Which of these 9 crystals that contain sodium has a Debye temperature of 151 K, within 10 K? To find out, we calculate the Debye temperature candidate by candidate, with MACE-MPA-0 in MACE.

Each candidate comes with a known mean atomic mass, listed here.

| candidate | structure | mean atomic mass (u) |
|---|---|---|
| Na2GaInS4 | I-4 | 44.8 |
| NaFeSn2O6 | C2/c | 41.2 |
| NaLuO2 | I4_1/amd | 57.5 |
| NaAg3Ge2S6 | P1 | 57.0 |
| NaLiFe4O6 | P-3m1 | 29.1 |
| Na4Cl3F | Pm-3m | 27.2 |
| Na5In3O4 | I4/mmm | 43.6 |
| Na4MgZnSi2O8 | P1 | 22.9 |
| Ba4NaBi3O | I4/mcm | 135.0 |

For crystals that contain sodium, earlier results suggest a simple trend: the mean atomic mass and the Debye temperature tend to move in opposite directions, so a higher mean atomic mass mostly means a lower Debye temperature. We let this trend guide the search.

We begin with NaFeSn2O6, which gives 325 K. That lies above the target, so we look for a higher mean atomic mass. The choice is NaLuO2, whose mean atomic mass is 57.5 u, and the result is 420 K. This result for NaLuO2 lies further from the target, which the rule of thumb did not predict. So the mean atomic mass is only part of the picture, and we carry on. We are above the target, and a crystal with a higher mean atomic mass comes next: Ba4NaBi3O, at 135.0 u. Its result is 155 K. The result lies within the tolerance, which makes this the crystal sought. No further candidates need to be checked.